Calculations with PBEsol in Quantum ESPRESSO were used to find the share of Ta replaced by Nb that brings the lattice parameter b of Ta2O5 (Cmmm) to 13.0130 Å within 0.0010 Å. Within this data set, the setting takes the values 0, 25, 50, 75 and 100 % only.

The search starts at 50 %, with a result of 13.0209 Å. Too high. With only one run, the direction is unknown, so 100 % was tried next. The result is 13.0291 Å.

The last two results, connected by a straight line, meet the target at about 2 %. At 0 %, the closest available setting, the result is 13.0087 Å. From a straight line through the previous two runs, the target is expected at about 21 %. The next run was therefore made at 25 % and gives 13.0137 Å. This meets the target within the tolerance, so the search terminates.